At which pressure does AlIn2Te2S2 (P3m1) have a volume per atom of 25.303 Å³? We accept a deviation of 0.100 Å³. The calculations use PBE+D3(BJ) in VASP. The available settings are 0, 1.5, 3 and 4.5 GPa. No other values can be used.

We start at 0 GPa. The result is 27.291 Å³. With 3 GPa we get 25.825 Å³. We chose this setting because the last value was too high and pressure lowers the volume per atom. A straight line through the last two runs reaches the target at about 4.1 GPa. The nearest available setting is 4.5 GPa. It gives 25.235 Å³. That meets the target of 25.303 Å³. No more runs are needed.

For reference, the table below lists the runs in the order in which they were carried out.

| pressure (GPa) | volume per atom (Å³) |
|---|---|
| 0 | 27.291 |
| 3 | 25.825 |
| 4.5 | 25.235 |